**Dependence of the mean nearest-neighbour distance of GaInSbAs (Cm) on pressure**

The pressure at which the mean nearest-neighbour distance of GaInSbAs (Cm) reaches 2.605 Å, within 0.002 Å, is determined from SevenNet-l3i5 calculations performed with SevenNet. The accessible settings were limited to 0, 0.5, 1, 1.5 and 2 GPa, and no intermediate values were considered.

At 0 GPa, a value of 2.615 Å is obtained. Because pressure usually brings the atoms closer together and the current value was too high, 1 GPa was chosen for the next run, giving 2.595 Å. From a straight line through the two most recent results, the target is expected at about 0.50 GPa. At 0.5 GPa, the nearest available setting, 2.604 Å is obtained. This result is within the tolerance, so the search was concluded.